This search addresses the strain along [001] under uniaxial stress at which WMoC (Pca2_1) attains a transverse strain of 0.46 % (tolerance 0.06 %), using MACE at the MACE-MPA-0 level. The search was confined to the discrete settings -1.6, -0.8, +0.8 and +1.6 %.

The first run, at −0.8 %, gives 0.28 %.

The current value was too low. Given that a crystal that is stretched in one direction usually shrinks across it, a run at −1.6 % was carried out, and 0.57 % was found. No setting meets the tolerance. The neighbouring settings −1.6 % and −0.8 % give results either side of the target of 0.46 %, but neither lies close enough. The nearer is −1.6 %, with 0.57 %, and a straight line between the two results reaches 0.46 % at about −1.30 %.